Using PET-MAD-S 1.6 in UPET, we search for the biaxial strain in the (001) plane that brings the density of CdZnS2 (P-4m2) to 4.61 g/cm³, accepting any result within 0.01 g/cm³. The available settings are -4.5, -3, -1.5 and 0 %, and any answer must come from this list.

At 0 %, the starting point, the result is 4.50 g/cm³. Our current value was too low. Physics helps here: stretching a crystal usually lowers its density. That fixes the side of the next setting, -1.5 %, and the run there gave 4.55 g/cm³. A linear estimate from the two most recent runs gives about -3.3 %. The nearest available setting is -3 %, which yields 4.61 g/cm³. This lies close enough to the target value of 4.61 g/cm³, so no further runs are needed.